Among 12 sheets that contain aluminium, a crystal with an electron affinity of 3.523 eV (tolerance 0.100 eV) was sought. Each candidate was calculated in turn with PBE+D3(BJ) in GPAW. The table below records the band gap of each candidate, as obtained in earlier calculations.

```json
[
  {"candidate": "AlCl3", "form": "5 layers", "band gap (eV)": 5.3},
  {"candidate": "Al2Cu2Bi2S3Cl8", "form": "2 layers", "band gap (eV)": 1.3},
  {"candidate": "AlAgCl4", "form": "3 layers", "band gap (eV)": 3.0},
  {"candidate": "AlCuI4", "form": "3 layers", "band gap (eV)": 0.5},
  {"candidate": "Al2PCl", "form": "single layer", "band gap (eV)": 0.7},
  {"candidate": "AlGaCl6", "form": "single layer", "band gap (eV)": 3.9},
  {"candidate": "MgAl2H8", "form": "2 layers", "band gap (eV)": 4.6},
  {"candidate": "AlHO2", "form": "single layer", "band gap (eV)": 4.3},
  {"candidate": "AlOF", "form": "3 layers", "band gap (eV)": 5.6},
  {"candidate": "AlAuSe2", "form": "2 layers", "band gap (eV)": 0.5},
  {"candidate": "AlClO", "form": "2 layers", "band gap (eV)": 5.8},
  {"candidate": "AlGaIn2Se6", "form": "single layer", "band gap (eV)": 1.2}
]
```

The candidates were ordered using a trend found in earlier results for sheets that contain aluminium: those with a larger band gap mostly had a smaller electron affinity.

The first candidate was Al2Cu2Bi2S3Cl8, with an electron affinity of 4.913 eV.

Too high. The next candidate, AlHO2, had a larger band gap (4.3 eV) and gave 1.410 eV.

A linear estimate from the last two results placed the target near a band gap of 2.5 eV. The closest remaining candidate, AlAgCl4 at 3.0 eV, returned 3.493 eV.

The requirement was met, and no further crystals were examined.